**Screening crystals that contain tin by their density**

Which of these 12 crystals that contain tin has a density of 3.705 g/cm³, within 0.200 g/cm³? The density is calculated for one candidate at a time with SevenNet-0 in SevenNet. The candidates and their known mean atomic mass are as follows.

```json
[
  {"candidate": "Zn3Pt3Sn2", "structure": "Pm", "mean atomic mass (u)": 127},
  {"candidate": "ZnSnO2", "structure": "I-42d", "mean atomic mass (u)": 54},
  {"candidate": "Sr4Zr2SnPbO12", "structure": "P4/m", "mean atomic mass (u)": 53},
  {"candidate": "ZnSnTeSe", "structure": "R3m", "mean atomic mass (u)": 98},
  {"candidate": "SnCO4", "structure": "C2/m", "mean atomic mass (u)": 32},
  {"candidate": "Ca3SnSe", "structure": "Pm-3m", "mean atomic mass (u)": 64},
  {"candidate": "SnPb4S5", "structure": "I4/mmm", "mean atomic mass (u)": 111},
  {"candidate": "MgCdSn2O4", "structure": "P3m1", "mean atomic mass (u)": 55},
  {"candidate": "BaHfSnPbO6", "structure": "P4/mmm", "mean atomic mass (u)": 74},
  {"candidate": "Si3Sn", "structure": "Pmn2_1", "mean atomic mass (u)": 51},
  {"candidate": "Sr4TiSnO8", "structure": "C2/m", "mean atomic mass (u)": 46},
  {"candidate": "SrZnSn2O6", "structure": "P4/mmm", "mean atomic mass (u)": 49}
]
```

In earlier results for crystals that contain tin, the density was mostly higher where the mean atomic mass was higher. This helps decide which candidate to try.

1. Candidate one is MgCdSn2O4, which gives 5.308 g/cm³.
2. The last result sits above the target. Next comes SnCO4, with its lower mean atomic mass of 32 u, and it gives 3.837 g/cm³.

This is the crystal we were looking for, so the search stops here.